Here the formation energy of AlB3Sb4 (P-43m) should come out at 0.07 eV/atom, within 0.02 eV/atom. The unknown is the share of Sb replaced by As. We search for it with PBEsol runs in VASP. Runs are only possible at 0, 25, 50, 75 and 100 %.

A first calculation at 75 % gives 0.21 eV/atom. That is too high. A second point is needed to see the trend. At 50 % the value is 0.30 eV/atom. The value moved away from the target. So we go the other way, to 100 %. This gives 0.08 eV/atom. This is close enough: 0.08 eV/atom at 100 %. The search is over after three runs.

All of these runs are collected in the following table. They appear in the order they were carried out.

| share replaced (%) | formation energy (eV/atom) |
|---|---|
| 75 | 0.21 |
| 50 | 0.30 |
| 100 | 0.08 |